# On the biaxial strain in the (001) plane at which Na9Ga4 (Cmcm) attains a set density

The search concerns Na9Ga4 (Cmcm): which biaxial strain in the (001) plane gives a density of 2.297 g/cm³, within 0.006 g/cm³? It is carried out with MACE-MPA-0 in MACE. Only the settings 0, +1, +2 and +3 % can be used for runs.

The first run is made at 0 %. Result: 2.336 g/cm³. The value so far is too high. Since stretching a crystal usually lowers its density, +2 % was run next. It gave 2.255 g/cm³. A straight line through the two latest results meets the target at about +1.0 %. The setting +1 % is taken as nearest and gives 2.295 g/cm³. With this, the target of 2.297 g/cm³ is matched within the tolerance. The search ends here.